The objective is a lattice parameter a of 3.1068 Å for Ta2C (CdI2 type), to within 0.0020 Å, by adjusting the pressure. Each run is a PET-OMat-S calculation in UPET 0.3.1. Calculations are available only at the following settings: 0, 2.5, 5 and 7.5 GPa.

The search begins at 5 GPa, which gives 3.0954 Å. The value so far is too low. Since pressure usually shortens the lattice parameters, the next run uses 2.5 GPa, which gives 3.1061 Å. This meets the tolerance, and the search is complete after two runs.